At which share of Cd replaced by Ga does the lattice parameter a of Cd2Pt (antifluorite) reach 6.285 Å, within 0.020 Å? I answer this with PBEsol calculations in VASP. Runs were possible only at 0, 25, 50, 75 and 100 %, so the answer is limited to these settings.

I start at 0 %, which gives 6.339 Å. At the extreme setting used first, the computed value is too high. The remaining settings lie on a single side, and 50 % is taken next. It gives 6.149 Å. A linear estimate from the last two runs puts the target near 14 %, so I run at 25 %, the closest available setting. It gives 6.251 Å. None of the available settings gives a result within the tolerance. The target of 6.285 Å sits between the values for 0 % and 25 %, which are neighbours. Of the two, 25 % is closer, at 6.251 Å. Drawing a straight line between them, I estimate the target at about 15 %.